We look for the strain along [11-20] under uniaxial stress at which the minimum direct gap of ZnCd2Cl6 (P-3m1) equals 3.52 eV, allowing a tolerance of 0.01 eV. The answer comes from calculations with PBE+D3(BJ) in Quantum ESPRESSO. Keep in mind that runs exist only for 0, +1.5, +3 and +4.5 %, so the answer must be one of these settings.

We begin at 0 %, where the calculation gives 3.60 eV. The search began at one boundary of the settings, where the value proved too high. Moving to the only side left, it tries +1.5 % and finds 3.57 eV.

A linear estimate from the last two results puts the target near +4.0 %. We run the closest available setting, +4.5 %, and obtain 3.52 eV. This is within the tolerance, so the search ends here.

The complete set of runs described here is given in the table that follows, in chronological order.

```
strain (%)  minimum direct gap (eV)
0                              3.60
1.5                            3.57
4.5                            3.52
```